Which of 10 crystals that contain gallium has a formation energy of −0.251 eV/atom, within 0.060 eV/atom? We calculated the formation energy one candidate at a time with r2SCAN in VASP.

The table below lists the mean nearest-neighbour distance of each candidate, as known from earlier calculations.

```
candidate            mean nearest-neighbour distance (Å)
GaAlSb2 (P3m1)                                      2.66
YGa3Cu4O8 (C2/m)                                    1.90
GaIn2Sb3 (I-4m2)                                    2.76
Mg4Ga2Ag2Se3S5 (P1)                                 2.38
Ga2In3P5 (C2)                                       2.42
Al5GaP2N4 (P3m1)                                    1.98
Ti2GaB (P6_3/mmc)                                   2.36
AlGaIn6Se8 (Amm2)                                   2.61
Ta4GaTe4Se4 (F-43m)                                 2.56
LaLuGa2O6 (I-42m)                                   2.04
```

For crystals that contain gallium, earlier results show a higher formation energy mostly where the mean nearest-neighbour distance is larger, so this trend guides the search.

For Ta4GaTe4Se4, the first candidate, the formation energy is −0.685 eV/atom. The result is under the target, so the next choice was GaIn2Sb3, with its larger mean nearest-neighbour distance of 2.76 Å. It gives −0.224 eV/atom. The target, −0.251 eV/atom, is thus matched within the tolerance, and the search ends with this crystal after two runs.